Selecting a crystal by density of states near the Fermi level from crystals that contain lithium

Candidates come from a set of 10 crystals that contain lithium, and LDA calculations in FLEUR MaX-R8.1 give the density of states near the Fermi level of each in turn until one reaches 0.318 states/eV per atom, within 0.030 states/eV per atom. Before these calculations, we relax all crystal structures with r2SCAN. We already know the mean atomic mass of each candidate. The values follow.

```
candidate     structure  mean atomic mass (u)
LiAuSb           P4/nmm                 108.6
LiInAuSn          F-43m                 109.4
LiLu2Pt         Heusler                 138.0
Li4PbP2            R-3m                  42.4
Li2AgBi           F-43m                  82.7
LiZnAuSn          F-43m                  97.0
LiInGe     half-Heusler                  64.8
LiGa2Ir         Heusler                  84.7
LiYbRhSb          F-43m                 101.2
LiBi             P4/mmm                 108.0
```

The choice follows a trend in earlier results for crystals that contain lithium: where the mean atomic mass is higher, the density of states near the Fermi level is mostly higher as well.

First, we calculate LiInAuSn and obtain 0.467 states/eV per atom. Since the value is too high, the next choice is LiBi, with a lower mean atomic mass of 108.0 u. The calculation returns 0.328 states/eV per atom. With this result, the crystal matches the target, and the search finishes.